The task is to find which of 13 crystals that contain boron has a band gap of 3.99 eV, within 0.10 eV. The band gap is calculated for one candidate at a time, with HSE06@PBE in GPAW 26.7.0. Before these calculations, the structures were relaxed with r2SCAN+rVV10, which is not the method used for the values themselves.

The table below gives the mean atomic mass of each candidate, which is already known.

\begin{tabular}{lrr}
\hline
candidate & structure & mean atomic mass (u) \\
\hline
AlB3N4 & Imm2 & 14.4 \\
GaBAsP & R3m & 46.6 \\
InBN2 & Pmm2 & 38.4 \\
AlBN2 & Amm2 & 16.5 \\
AlBN2 & P-62m & 16.5 \\
Al3B4N7 & Cm & 15.9 \\
B2Se3 & R-3c & 51.7 \\
AlBN2 & Pmm2 & 16.5 \\
BAs & zinc blende & 42.9 \\
AlBN2 & P-6m2 & 16.5 \\
GaBN2 & Aem2 & 27.1 \\
InBN2 & C2/m & 38.4 \\
AlB2N3 & Cm & 15.1 \\
\hline
\end{tabular}

Earlier results for crystals that contain boron show that those with a higher mean atomic mass mostly have a smaller band gap, and we use this to guide the choice of the next candidate.

1. We start with GaBN2 and obtain a band gap of 3.86 eV.
2. As this falls short, the next choice is AlBN2 (P-62m), whose mean atomic mass of 16.5 u is lower, and its result is 3.91 eV.

This is the crystal we were looking for, so the search ends here after two runs.